The share of As replaced by P that gives GaAlAs2 (P-4m2) a chosen shear modulus

The task is to find the share of As replaced by P that brings the shear modulus of GaAlAs2 (P-4m2) to 52.01 GPa, within 0.40 GPa. Each run uses r2SCAN in the unnamed code. Runs are possible at 0, 25, 50, 75 and 100 % only.

The first run, at 0 %, gives 46.14 GPa. The first result, from a setting at the end of the range, lies below the target. The remaining settings all lie on one side, and the search picks 50 % from them. This run returns 50.18 GPa. A straight line through the two latest results meets the target near 73 %. The closest available setting is 75 %, which gives 52.24 GPa. This meets the target of 52.01 GPa within the tolerance, so no further run follows.

The following table gives all runs in the order in which they were made.

\begin{tabular}{lr}
\hline
share replaced (\%) & shear modulus (GPa) \\
\hline
0 & 46.14 \\
50 & 50.18 \\
75 & 52.24 \\
\hline
\end{tabular}